Search among 10 films that contain cadmium for an ionisation energy of 5.694 eV, within 0.060 eV. Each candidate is calculated separately with PBE+D4, using CP2K 2026.2.

The table gives the mean nearest-neighbour distance of the candidates, taken from earlier calculations.

| candidate | crystal structure | film | mean nearest-neighbour distance (Å) |
|---|---|---|---|
| CaCdF4(11-20) | R-3m | 5.7 Å | 2.3179 |
| Cd2BiAs(010) | – | 8 Å, Bi at the surface | 2.7376 |
| ZnCdTe2(11-20) | P3m1 | 6.8 Å | 2.6719 |
| Cd3Se2S(110) | – | 13 Å, S at the surface | 2.5777 |
| CdAs(010) | – | 8 Å, As at the surface | 2.5742 |
| Cd3TeSe2(110) | – | 13 Å, Te at the surface | 2.6563 |
| Cd2AsP(010) | – | 8 Å, P at the surface | 2.4672 |
| Cd2SbAs(010) | – | 8 Å, Sb at the surface | 2.6582 |
| Cd2HgSeS2(11-20) | P3m1 | 4.2 Å | 2.5113 |
| CdSe(10-10) | wurtzite | 14.9 Å | 2.6300 |

The choice is guided by earlier results for films that contain cadmium: in these, a larger mean nearest-neighbour distance mostly comes with a lower ionisation energy.

For ZnCdTe2(11-20), the first candidate, the calculated ionisation energy is 5.406 eV. The last result is too low, so the next candidate has a smaller mean nearest-neighbour distance: Cd3TeSe2(110), with 2.6563 Å. It gives 5.238 eV. The result for Cd3TeSe2(110) moved away from the target, against the rule of thumb. The mean nearest-neighbour distance is therefore not all that counts. The search continues. To raise the result, Cd3Se2S(110) is taken next, with a smaller mean nearest-neighbour distance of 2.5777 Å. It gives 5.807 eV. To lower the result, CdSe(10-10) is taken next, with a larger mean nearest-neighbour distance of 2.6300 Å. It gives 5.658 eV. The result is within the tolerance, so this is the crystal that was looked for.